Which of 13 aluminium vacancies had a defect formation energy of 2.2 eV, within 0.4 eV? We calculated one candidate after another with SevenNet-l3i5 in SevenNet 0.13.0.

Values of outward shift of the neighbours for all candidates were already available from earlier calculations:

| candidate | crystal structure | defect | mean outward shift of neighbours (Å) |
|---|---|---|---|
| Al3InN4 | Pm-3m | Al vacancy, cell of 31 atoms | 0.21 |
| Sc3Al4GaN8 | Cm | Al vacancy (site 1 of 4), cell of 31 atoms | 0.53 |
| Al3GaO6 | R3 | Al vacancy (site 3 of 3), cell of 39 atoms | 0.18 |
| LuAl3O6 | R3 | Al vacancy (site 2 of 3), cell of 39 atoms | 0.23 |
| ScAl3N4 | Pm-3m | Al vacancy, cell of 31 atoms | 0.18 |
| Al2In3P5 | R3m | Al vacancy (site 1 of 2), cell of 29 atoms | −0.05 |
| Al2NiCuPt | P3m1 | Al vacancy (next to 3 Al, 3 Cu, 2 Ni and 3 Pt), cell of 29 atoms | −0.01 |
| BaAlCdSi2 | P3m1 | Al vacancy, cell of 29 atoms | −0.78 |
| Al4As3P | Pmm2 | Al vacancy (next to 4 As), −2.4% biaxial strain in the (001) plane, cell of 31 atoms | −0.27 |
| Al2Ga2PN3 | Pmm2 | Al vacancy (next to 2 N), cell of 31 atoms | 0.22 |
| Al4InSb5 | R3m | Al vacancy (site 4 of 4), cell of 29 atoms | −0.50 |
| AlInO3 | R3c | Al vacancy, cell of 39 atoms | 0.16 |
| Al3InO6 | R3 | Al vacancy (site 3 of 3), cell of 39 atoms | 0.20 |

For aluminium vacancies, a larger outward shift of the neighbours had mostly come with a higher defect formation energy in earlier results, so the search followed that trend.

The defect formation energy of the Al vacancy in ScAl3N4, the first candidate, was 5.6 eV. To bring the value down, we picked the Al vacancy in Al2NiCuPt, with a smaller outward shift of the neighbours of −0.01 Å, and obtained 3.2 eV. Following a straight line through the last two points to an outward shift of the neighbours of about −0.09 Å, we chose the Al vacancy in Al2In3P5 (−0.05 Å). The result was 4.1 eV. The result for the Al vacancy in Al2In3P5 moved away from the target, against the rule of thumb, so the outward shift of the neighbours was not all that counted. The search went on. Since the result was too high, we chose the Al vacancy in Al4As3P, with a smaller outward shift of the neighbours of −0.27 Å. It gave 2.2 eV. This crystal was the one sought, which ended the search.